For ZnGeN2 (Pna2_1), the question is which thickness of a film with (100) faces brings the mean nearest-neighbour distance to 1.8521 Å, within 0.0030 Å. This is answered by calculations with PET-OMAD-S in UPET. Runs are limited to 5.5, 8.3, 11 and 13.8 Å, and no intermediate settings are available.

We begin at 5.5 Å, which gives 1.8028 Å. At the extreme setting used first, the value was too low. Settings on one side are therefore the only ones left, and 8.3 Å was tried next. It gave 1.8349 Å. Since the last step moved toward the target but fell short, the next setting is 11 Å, further along. The result is 1.8513 Å. The target value is thus reached within the tolerance, and the search ends at this point.